For GaAlN2 (R3m), the pressure is varied until the lattice parameter c comes to 15.3686 Å within 0.0060 Å, with each run calculated by PET-MAD-S 1.6 in UPET. At present, the calculations can be carried out at 0, 1.5, 3 and 4.5 GPa only.

A first run at 1.5 GPa comes out at 15.3328 Å. So far the result is too low. It is known that pressure usually shortens the lattice parameters. Following this, the search moves to 0 GPa and obtains 15.3714 Å. That is close enough to 15.3686 Å, and the search stops after two runs. An interpolation between the runs gives about 0.11 GPa for exactly 15.3686 Å.